**Tuning the density of Ca2SiCO6 (R32) through the biaxial strain in the (0001) plane**

The question was at which biaxial strain in the (0001) plane the density of Ca2SiCO6 (R32) reached 2.61 g/cm³, within 0.01 g/cm³. We answered it with PBE calculations in VASP 6.6.1. We could run the calculations at -1.2, 0, +1.2 and +2.4 % and at no other settings.

First we tried -1.2 %. That gave 2.67 g/cm³. Stretching a crystal usually lowers its density. The value so far was too high, so this fixed the side to search. We ran 0 % and obtained 2.64 g/cm³. A linear estimate put the target at about +1.2 %. The next run used +1.2 %, the nearest setting. Result: 2.62 g/cm³. This was within the tolerance. The search stopped.